## Screening crystals with the wurtzite structure by longitudinal speed of sound

We search among 9 crystals with the wurtzite structure for one with a longitudinal speed of sound of 4.217 km/s within 0.200 km/s, computing one candidate after the other with r2SCAN+D3(BJ) in GPAW. For each candidate, the table gives the volume per atom known from earlier calculations.

| candidate | volume per atom (Å³) |
|---|---|
| BP | 11.552 |
| InP | 25.313 |
| GaAs | 22.573 |
| ZnSe | 22.205 |
| AlAs | 22.648 |
| CdS | 24.970 |
| CdSe | 28.296 |
| AlP | 20.346 |
| GaP | 20.301 |

Among crystals with the wurtzite structure, a larger volume per atom mostly goes with a lower longitudinal speed of sound, according to earlier results. This guides our choice of candidates.

A first calculation for GaP yields 6.380 km/s. We need a larger volume per atom and take CdS, with 24.970 Å³. It returns 4.212 km/s. This meets the target 4.217 km/s, so this crystal is the one we look for. The search ends after two runs.